## The transverse speed of sound of crystals that contain magnesium: locating a target value

Among 17 crystals that contain magnesium, one is to be found whose transverse speed of sound equals 5.844 km/s within a tolerance of 0.200 km/s. The candidates are calculated one after another, with PBEsol in Quantum ESPRESSO 7.5. The table below lists the volume per atom of the candidates, taken from earlier calculations.

```
candidate       structure  volume per atom (Å³)
CaMg3O4             Pm-3m                  10.7
Mg2Cd2Te3Se          Fmm2                  32.0
MgCdSe2              R-3m                  21.4
Mg3PbSe4            P-43m                  29.0
MgZnO2             P4/nmm                   9.5
MgGeN2               R-3m                   9.5
MgZn2O3              P3m1                  11.8
LiMgN        half-Heusler                  10.2
MgAu3          Cu3Au type                  16.9
MgZnSn2O6              R3                  11.4
MgTiB4               Pmmm                   8.8
MgZrB2O6              R-3                   9.9
MgCdO2                R3m                  13.9
MgCl2                Pnnm                  21.3
MgZnAl4Se8          F-43m                  21.5
Mg2SeS              P-4m2                  24.3
MgO             rock salt                   9.4
```

Earlier results for crystals that contain magnesium show a tendency for a larger volume per atom to go with a lower transverse speed of sound, and this tendency guides the search.

The first candidate chosen is MgZnAl4Se8. Its transverse speed of sound is calculated as 2.606 km/s. This is too low, so a crystal with a smaller volume per atom is taken next: MgTiB4, whose volume per atom is 8.8 Å³. It gives 7.284 km/s. A straight line through the last two results puts the target at a volume per atom of about 12.7 Å³. Of the remaining candidates, MgZn2O3 comes nearest (11.8 Å³), and it gives 2.936 km/s. The linear estimate from the last two results is a volume per atom of about 9.8 Å³. Since MgZrB2O6, at 9.9 Å³, is the closest candidate remaining, it is calculated next, giving 4.424 km/s. As the result is too low, MgO is taken next, its volume per atom of 9.4 Å³ being smaller. The calculation gives 5.921 km/s. The search is concluded here, as this crystal gives the required value.